A search was made for the share of Mg replaced by Ag that brought the lattice parameter a of Mg (hcp) to 3.1879 Å, within 0.0010 Å, using calculations with EAM in LAMMPS. Only the settings 0, 2.78, 4.17 and 6.25 % were accessible to the calculations.

The initial setting was 0 %, for which 3.1993 Å was obtained. Because the opening run sat at an extreme of the range and its result exceeded the target, the search continued from the one side left open. Setting 2.78 % was tried next and yielded 3.1883 Å. This met the target of 3.1879 Å within the tolerance, and no further runs were made.